I searched 11 crystals that contain lanthanum for a mean nearest-neighbour distance of 3.6175 Å, allowing 0.0600 Å. The calculations were made with r2SCAN in the unnamed plane-wave code, one candidate after another.

Each candidate's mean atomic mass, known in advance, is given below:

| candidate | structure | mean atomic mass (u) |
|---|---|---|
| LaH2 | fluorite | 46.98 |
| La3Tl | Cu3Au type | 155.28 |
| LaLu3Al4O12 | Im-3m | 48.19 |
| KLaZnH6 | P3m1 | 27.72 |
| La2SeS | P4/mmm | 97.21 |
| CaLa3Sn2 | P-3m1 | 115.70 |
| LaTaSi2O8 | I-4m2 | 42.00 |
| NaLaZr2O6 | Imm2 | 44.03 |
| La2ZnPd2Sn | Pc | 112.46 |
| La3GaO | Pm-3m | 100.49 |
| La2YCu3O6 | C2/m | 54.45 |

In earlier results for crystals that contain lanthanum, the mean atomic masses and mean nearest-neighbour distances mostly rise together, a higher mean atomic mass going with a larger mean nearest-neighbour distance. I used this when choosing among the candidates. For CaLa3Sn2, the first candidate, the result was 3.3341 Å. Since this falls short of the target, I turned to a crystal with a higher mean atomic mass, namely La3Tl (155.28 u), and obtained 3.5842 Å. This result, 3.5842 Å for La3Tl, is within the tolerance, so the search ended after two runs.